What we set out to find was the pressure that brought the effective hole mass of W3MoSe3S5 (Pm) to 0.74 mₑ within 0.01 mₑ, using rev-vdW-DF2 calculations in Quantum ESPRESSO. Only the settings 0, 2, 4, 6 and 8 GPa are admissible for the calculations.

The first run, at 0 GPa, gave 0.82 mₑ.

That first run, at the outermost setting, gave a value that was too high. Nothing lay past it, so we went the other way to 2 GPa, and the result was 0.74 mₑ.

That landed within the tolerance, which ended the search.